Locating a crystal with a set elastic constant C12 among crystals of space group R-3

This report covers a search among 9 crystals of space group R-3 for an elastic constant C12 of 146.2 GPa within 1.0 GPa. Each candidate is calculated separately with PET-OMAD-S in UPET 0.3.1.

Starting point: formation energy per candidate, from earlier calculations.

```
candidate   formation energy (eV/atom)
La2WS6                         -1.1910
AlInTe3                        -0.2711
CuAu5Sn6                       -0.1803
Li2NbSbSe6                     -0.5145
CuAg4AuSn6                     -0.0278
NbAl10W                        -0.1952
ZrTiTa12                        0.0339
AlInSe3                        -0.6269
AlInS3                         -0.8295
```

Earlier results for crystals of space group R-3 show that those with a higher formation energy mostly have a higher elastic constant C12. This guides the choice of candidates. First candidate: CuAg4AuSn6. Calculated elastic constant C12: 72.6 GPa. Below target. The next candidate, ZrTiTa12, has a higher formation energy of 0.0339 eV/atom and returns 145.6 GPa. The search ends here with this crystal. Total: two runs.